Crystals that contain niobium with a specified Young's modulus

Problem: which of 15 crystals that contain niobium has a Young's modulus of 209.5 GPa within 10.0 GPa? The Young's modulus is calculated one candidate at a time with PET-OMat-S in UPET 0.3.1. Earlier calculations give the following values of formation energy for the candidates.

| candidate | structure | formation energy (eV/atom) |
|---|---|---|
| HfTaNbC3 | I4mm | -0.740 |
| TaNbMo2 | Heusler | -0.136 |
| TiNbVN3 | P3m1 | -1.234 |
| TaNbSb2As2 | Cm | -0.278 |
| NbW2C3 | P-6m2 | -0.048 |
| TaNb2VN4 | P-6m2 | -1.137 |
| Ta3Nb | Fm-3m | 0.006 |
| Ta5NbN6 | Cm | -1.170 |
| NbW4 | C2/m | -0.041 |
| Ta3Nb3Co2S12 | P321 | -1.004 |
| NbW3 | Cmmm | -0.036 |
| TiNbMoC2 | R3m | -0.529 |
| NbCo2Ru | Pmm2 | -0.128 |
| Nb4VN5 | C2/m | -0.933 |
| Nb3Co2NiRu6 | Pmm2 | -0.133 |

The choice is guided by earlier results for crystals that contain niobium, in which a higher formation energy was mostly accompanied by a lower Young's modulus.

NbCo2Ru is calculated first. Its Young's modulus is 278.8 GPa. Since the value lies above the target, Ta3Nb is chosen for its higher formation energy of 0.006 eV/atom. It yields 76.3 GPa. A straight line through the last two results puts the target at a formation energy of about -0.082 eV/atom. Of the crystals left, NbW2C3 comes nearest, with -0.048 eV/atom, and gives 203.5 GPa. This is the crystal sought. The search is complete after three runs.